### Setting the lattice parameter a of Sc2AlInN4 (Pmmm) through the pressure

We search for the pressure that brings the lattice parameter a of Sc2AlInN4 (Pmmm) to 3.079 Å ± 0.004 Å. All runs use PBEsol in Quantum ESPRESSO 7.5. Runs are possible only at 0, 5, 10, 15 and 20 GPa.

The search begins at 0 GPa, which gives 3.101 Å. So far the value is too high. We know that pressure usually shortens the lattice parameters. The search therefore moves to 10 GPa and obtains 3.058 Å.

Drawing a straight line through the last two results gives about 5.1 GPa. At 5 GPa, the nearest setting, the result is 3.078 Å. This is within the tolerance, so the search ends.